Calculations with PBE+D3(BJ) in GPAW serve to determine the number of layers at which HfSeS (P3m1) reaches a minimum direct gap of 1.56 eV, within 0.01 eV. The accessible settings are limited to 1, 2, 3 and 5 layers, and no intermediate values can be run.

A first run at 1 layer yields 1.60 eV.

With the first run at the end of the available range and its result too high, all remaining candidates lie on one side. 3 layers is tried next and gives 1.54 eV.

The target lies between the results at 1 layer and 3 layers, so the next run is at 2 layers, between the two. It gives 1.56 eV.

With 1.56 eV, the run at 2 layers meets the target. In total, three runs were made.

In order of execution, the runs discussed so far are summarized below.

| layers | minimum direct gap (eV) |
|---|---|
| 1 | 1.60 |
| 3 | 1.54 |
| 2 | 1.56 |